### Selecting from crystals of two elements by density

The question here is which of 13 crystals of two elements has a density of 3.613 g/cm³, within 0.400 g/cm³. The density was calculated with PBEsol in VASP 6.6.1, for one candidate at a time. Before the search, the mean atomic mass of each candidate was already available. It is listed below.

| candidate | structure | mean atomic mass (u) |
|---|---|---|
| GdZn | CsCl type | 111.31 |
| SiSe2 | Pa-3 | 62.01 |
| Mo2N | R-3m | 68.64 |
| AgIr3 | Cu3Au type | 171.13 |
| Pt2Si | I4/mmm | 139.41 |
| WO2 | P2_1/c | 71.95 |
| YTl | CsCl type | 146.64 |
| OsS2 | Pnnm | 84.78 |
| Li3Au | Cu3Au type | 54.45 |
| Te8O | C2 | 115.20 |
| Mg2Hf | cubic Laves | 75.70 |
| NaSb | NiAs type | 72.38 |
| ZnAl3 | Cu3Au type | 36.58 |

In earlier results for crystals of two elements, the mean atomic mass and the density mostly rise together, so that a higher mean atomic mass goes with a higher density. We use this to pick candidates.

Starting with Te8O, we obtain a density of 6.592 g/cm³.

Since the result is too high, we moved to a lower mean atomic mass and calculated OsS2 (84.78 u), obtaining 9.205 g/cm³.

The result for OsS2 moved away from the target, against the rule of thumb, so the mean atomic mass is not all that matters here. The search continues nonetheless. Since the result is too high, we moved to a lower mean atomic mass and calculated Li3Au (54.45 u), obtaining 5.998 g/cm³.

This is too high, so the next candidate should have a lower mean atomic mass. We chose ZnAl3, with a mean atomic mass of 36.58 u, which gives 3.848 g/cm³.

This crystal therefore meets the requirement, and no further candidates need to be calculated.